I look for the biaxial strain in its plane that gives Bi2Te3 (single layer) an ionisation energy of 5.540 eV, within 0.007 eV. Method: PBE, run in VASP. Runs are possible at -1, 0, +1 and +2 % only.

At 0 % the result is 5.442 eV.

The result is too low. With only one point I do not know which way to move, so I run +2 %: 5.542 eV. That is within the tolerance, so I stop here.